Using GPAW 26.7.0 with r2SCAN, the search determines the biaxial strain in the (0001) plane at which the volume per atom of IrRu (P-3m1) equals 13.918 Å³, within a tolerance of 0.030 Å³. Runs are possible only at the following settings: -3, -2, -1 and 0 %.

Starting at −2 %, the workflow obtains 13.541 Å³.

The value obtained so far is too low. Because stretching a crystal usually gives it more volume, the search moves to 0 %, which gives 13.912 Å³.

The value is close enough to the target, and the workflow ends the search at this point.